# Li2FeCuO4 (I-4m2): adjusting strain along [001] under uniaxial stress to reach a given mean nearest-neighbour distance

The aim is to find the strain along [001] under uniaxial stress at which Li2FeCuO4 (I-4m2) has a mean nearest-neighbour distance of 1.9863 Å to within 0.0005 Å, using PET-OMat-S in UPET 0.3.1. Calculations can only be run at the following settings: -1.5, -1, -0.5 and 0 %.

Starting at 0 %, we obtain 1.9925 Å.

So far the result is too high, and stretching a crystal usually moves its atoms apart. That points to −1 %, which gives 1.9863 Å.

Close enough to 1.9863 Å, so the search is complete.